Which of 13 films with (110) faces has an ionisation energy of 8.7 eV, within 0.1 eV? The ionisation energy is calculated for one candidate at a time with HSEsol in VASP 6.6.1. The crystal structures had been relaxed beforehand with PBEsol. Candidates and their band gap, from prior calculations:

| candidate | crystal structure | film | band gap (eV) |
|---|---|---|---|
| MgSiAs2(110) | I-42d | 10.5 Å | 1.542 |
| Ga2BiAs(110) | – | 9 Å, As at the surface | 0.435 |
| ScInN2(110) | – | 9 Å, Sc at the surface | 0.853 |
| In3As2P(110) | C222_1 | 17.1 Å | 1.399 |
| SiS2(110) | I-42d | 11.7 Å | 3.419 |
| InTe(110) | C2/m | 8.3 Å | 0.867 |
| ZnS(110) | – | 10 Å, S at the surface | 3.575 |
| TiO2(110) | I4_1/amd | 6.7 Å | 3.681 |
| In2SbAs(110) | – | 9 Å, Sb at the surface | 1.243 |
| HfTiO4(110) | I4_1md | 9.4 Å | 4.569 |
| AlSb(110) | zinc blende | 13.1 Å | 1.203 |
| K4NiPtH4(110) | P4/mmm | 5.7 Å | 1.226 |
| CsKSe(110) | half-Heusler | 14.2 Å | 2.425 |

Among films with (110) faces, a larger band gap mostly goes with a higher ionisation energy, according to earlier results. The search uses this.

The first candidate is AlSb(110), with a calculated ionisation energy of 5.3 eV. To bring the value up, TiO2(110) is taken next, with a larger band gap of 3.681 eV. It gives 7.6 eV. Since the value is below the target, a candidate with a larger band gap follows: HfTiO4(110), at 4.569 eV. Result: 8.8 eV. This crystal meets the criterion, so no further candidates are checked.